### Finding the pressure at which Ni3Cu (Cu3Au type) reaches a target lattice parameter a

Question: what pressure gives Ni3Cu (Cu3Au type) a lattice parameter a of 3.474 Å, within 0.002 Å? The runs below use PBEsol as implemented in the unnamed code. The settings I can compute are limited to 0, 2, 4, 6 and 8 GPa.

At 0 GPa, the result is 3.485 Å. So far the result is too high. Because pressure usually shortens the lattice parameters, the next run used 2 GPa. It gives 3.474 Å. The value is close enough to 3.474 Å, so I end the search after two runs.